Finding the biaxial strain in the (010) plane that gives ScAl2GaN4 (Cm) the wanted mean nearest-neighbour distance

The task is to find out at which biaxial strain in the (010) plane the mean nearest-neighbour distance of ScAl2GaN4 (Cm) equals 1.949 Å, within 0.001 Å, using calculations with PBE in VASP. We can only run the calculations at the following settings: 0, +0.8, +1.6 and +2.4 %. Values in between are not available.

Our first run is at 0 %. It gives 1.934 Å. So far the value is too low. Here some physics helps: stretching a crystal usually moves its atoms apart. Following that, we try +1.6 % and get 1.949 Å. That is close enough to the target of 1.949 Å, so the search stops here after two runs.